# ZnS (wurtzite): adjusting the isotropic strain to set the band gap

To find the isotropic strain at which ZnS (wurtzite) has a band gap of 2.97 eV (within 0.02 eV), I ran r2SCAN calculations in the unnamed plane-wave code. Runs are restricted to the following settings: -2.71, -2.62, -1.24 and 0 %.

The first run is at 0 % and gives 2.78 eV.

The first result, taken at the outermost setting, was under the target. The search can only move one way from there, so -1.24 % followed, giving 2.96 eV.

That result is within the tolerance of the target, which ends the search.